PBE calculations in VASP 6.6.1 are used to find at which biaxial strain in the (0001) plane the volume per atom of NbN (WC type) equals 10.841 Å³, within 0.010 Å³. Calculations can be carried out only at the following settings: -0.5, 0, +0.5 and +1 %.

At 0 %, the first run gives 10.928 Å³.

At this stage the value is too high. Given that stretching a crystal usually gives it more volume, −0.5 % is the setting to try next, and it gives 10.838 Å³.

The search is complete, since this value is within the tolerance.

By interpolation, the setting for exactly 10.841 Å³ is about −0.483 %.